# Crystals that contain niobium selected by density of states near the Fermi level

Which of 12 crystals that contain niobium has a density of states near the Fermi level of 0.358 states/eV per atom, to within 0.030 states/eV per atom? The density of states near the Fermi level is obtained candidate by candidate from r2SCAN calculations in VASP. Values of volume per atom for the candidates, obtained in earlier calculations, are collected in the table below.

```
candidate            volume per atom (Å³)
NbWC2 (P4/mmm)                     10.873
Ta3Nb3C2N (P3)                     13.738
NbWSi2 (R-3m)                      16.262
Sc2TiNbAg4 (Pmm2)                  18.516
Ba2ZrNbO6 (P4/mmm)                 14.325
Nb2Mo3 (I4/mmm)                    16.497
NbVB (P3m1)                        13.074
HfTi2NbN4 (P4/mmm)                 10.435
NbS (I4_1md)                       15.583
NbAlCuPt (F-43m)                   15.015
HfTa2NbMo4 (P4/mmm)                16.979
Hf2NbSiC4 (P3m1)                   14.032
```

For crystals that contain niobium, previous results show a higher density of states near the Fermi level in most cases where the volume per atom is larger. This relation directs the search.

1. The search begins with Sc2TiNbAg4, whose density of states near the Fermi level comes out as 0.952 states/eV per atom.
2. A result above the target calls for a crystal with a smaller volume per atom. The next candidate, NbVB (13.074 Å³), gives 0.688 states/eV per atom.
3. The value lies above the target. The search therefore moves to HfTi2NbN4, with a smaller volume per atom of 10.435 Å³, and obtains 0.377 states/eV per atom.

This crystal thus meets the target of 0.358 states/eV per atom within the tolerance and ends the search after three runs.